# Which of the crystals of four elements has the wanted band gap

The task is to find, among 12 crystals of four elements, a crystal with a band gap of 1.3 eV, give or take 0.1 eV. We compute the candidates one by one with PBEsol+D3(BJ) in GPAW. The relaxed structures come from PBEsol.

Known values of the mean atomic mass for the candidates:

```
candidate    structure  mean atomic mass (u)
Mg6Cd2Se3S5       P3m1                  48.0
Mg2ZnCd3O6          Cm                  45.6
RbNaLi2O2       Pmn2_1                  25.7
AlGaB2N4          Amm2                  21.8
Al2GaInS6           R3                  43.1
NaLaMg4Bi4        P2/m                 109.5
Cd2GeSnP4          I-4                  67.5
MgBeHg2Te4        P3m1                 118.1
MgSiSeC            R3m                  35.8
NaLiH4N2          Fdd2                   7.7
Al2Ga2SbP3          Pm                  51.0
Hg5TeSe2S2        C222                 135.3
```

In crystals of four elements, a smaller band gap mostly goes with a higher mean atomic mass, according to earlier results. This guides the search.

1. We start with Al2Ga2SbP3, which gives 0.5 eV.
2. This is too low, so we pick a crystal with a lower mean atomic mass: AlGaB2N4, at 21.8 u. It gives 3.0 eV.
3. A line through the last two points suggests a mean atomic mass of roughly 41.7 u. Among those left, Al2GaInS6 is closest at 43.1 u and gives 1.6 eV.
4. Fitting a straight line to the last two results points to about 47.7 u in mean atomic mass. Among those left, Mg6Cd2Se3S5 is nearest with 48.0 u. Its result is 1.3 eV.

That is the crystal we were after. The search ends.